Using LDA in VASP, we looked for the thickness of a hydrogen-capped film with (100) faces at which the band gap of GeSn (Pmma) equals 0.8 eV to within 0.1 eV. These calculations start from structures that had already been relaxed with PBEsol. Runs are only possible at the following settings: 4.3, 6.5, 8.6 and 10.8 Å.

The search begins at 10.8 Å, where the value is 0.3 eV. The first run used the setting at the very end of the range, and its result came out too low. That leaves only the settings on one side of it, so the next run used 8.6 Å, which gave 0.6 eV.

The change was in the right direction but not large enough, so the next run at 6.5 Å goes further and gives 0.8 eV. With that, the result sits within the tolerance of the target, and the search closes after three runs.